Calculations with PET-OMat-S in UPET were used to find the strain along [001] under uniaxial stress at which Cu3Pt (Cu3Au type) attains a volume per atom of 12.88 Å³, within 0.01 Å³. Only the values -1.2, 0, +1.2 and +2.4 % can be sampled in the calculations.

A first run was made at 0 % and gave 12.84 Å³.

Because stretching a crystal usually gives it more volume, a value that is too low indicates on which side the next setting should lie. Accordingly, +1.2 % was tried, with a result of 12.87 Å³.

This lies within the tolerance, and the search was ended after two runs.